# Search over pressure for a chosen band gap in In5AsP4 (I-4)

This section records a search for the pressure that brings the band gap of In5AsP4 (I-4) to 1.108 eV, with a tolerance of 0.030 eV. All runs use r2SCAN+rVV10 in VASP. Each structure had first been relaxed with PBE. Calculations are available only at the following settings: 0, 2, 4 and 6 GPa.

Starting at 4 GPa, the result is 1.024 eV.

The value is too low. As a single run gives no direction, a second is made at 0 GPa, giving 0.681 eV.

The last step went the wrong way, so the next run is at 6 GPa, on the other side. It gives 1.167 eV.

Neither 4 GPa nor 6 GPa, which are neighbouring settings, gives a result within the tolerance, although the target of 1.108 eV lies between their values. The better of the pair is 6 GPa, giving 1.167 eV. Interpolating linearly, the target would be met at about 5.2 GPa.